# Ionisation energy across sheets that contain niobium: progress toward a match

We set out to find which of 8 sheets that contain niobium has an ionisation energy of 5.82 eV, within 0.01 eV, calculating the ionisation energy with r2SCAN in VASP for one candidate at a time. Previous calculations provide the mean nearest-neighbour distance for all candidates, which are summarised in the table that follows.

```
candidate  mean nearest-neighbour distance (Å)
NbS2I2                                    2.49
Nb2WSe6                                   2.57
NbSn2BiO6                                 2.07
NbReSe4                                   2.53
NbS2Cl2                                   2.33
NbIBrO                                    2.30
Nb2WMoSe8                                 2.55
NbS2Br2                                   2.39
```

Within sheets that contain niobium, earlier results show the mean nearest-neighbour distance and the ionisation energy moving in opposite directions for the most part, with a larger mean nearest-neighbour distance mostly meaning a lower ionisation energy, and this informed the order of the search. A first calculation, for Nb2WMoSe8, yielded an ionisation energy of 5.60 eV. Since the value lay below the target, the next candidate was NbIBrO, which has a smaller mean nearest-neighbour distance of 2.30 Å, and its calculation returned 5.64 eV. That was lower than wanted, so the search continued with NbSn2BiO6, which has a smaller mean nearest-neighbour distance at 2.07 Å. Its result was 5.82 eV. The search therefore stopped with this crystal as the one being looked for.